We look for a crystal with a volume per atom of 20.68 Å³, within 0.30 Å³, among 11 crystals that contain tin, calculating one candidate after another with optB88-vdW in CP2K 2026.2.

The table below gives the mean atomic mass, already known, for each of the candidates.

```
candidate         mean atomic mass (u)
ZnHgSn2O4 (P4mm)                    71
ZnIn4SnN6 (Cm)                      61
WSnSe4 (P3m1)                      103
ReSnS4 (P-6m2)                      72
Zr2PtSnS8 (C2/m)                    63
Hf6GeSnC6 (R3m)                     95
MoSn2Se3S3 (Cm)                     74
CdGeSn2O4 (Cm)                      61
ZnSnAsP (Cc)                        72
SnSb2Te4 (R-3m)                    125
Si4Ge3Sn (P3m1)                     56
```

The choice is guided by what earlier results show for crystals that contain tin: those with a higher mean atomic mass mostly also have a larger volume per atom.

The search opens with SnSb2Te4, and the result is 34.65 Å³.

Too high, so we turn to a lower mean atomic mass, choosing ZnHgSn2O4 (71 u), which gives 18.02 Å³.

From the last two results, the linear estimate is a mean atomic mass of about 80 u. MoSn2Se3S3 comes nearest among those not yet tried, with 74 u, and gives 24.51 Å³.

Since the value is above the target, a crystal with a lower mean atomic mass comes next. ReSnS4, whose mean atomic mass is 72 u, yields 20.76 Å³.

That settles it: this is the crystal that meets the target of 20.68 Å³.